The task is to find the share of As replaced by P at which GaAs (zinc blende) has an effective hole mass of 0.20 mₑ, to within 0.01 mₑ. Calculations with LDA, performed in GPAW 26.7.0, provide the answer. Runs are available at 0, 25, 50, 75 and 100 % and at no other settings.

The first run, at 75 %, gives 0.17 mₑ. This is too low. Since a single run does not show in which direction to proceed, a second run is made at 25 %. It gives 0.11 mₑ.

A linear estimate from the last two runs places the target near 100 %. We therefore run at 100 %, the closest setting available, and obtain 0.20 mₑ. This agrees with the target of 0.20 mₑ within the tolerance, which concludes the search after three runs.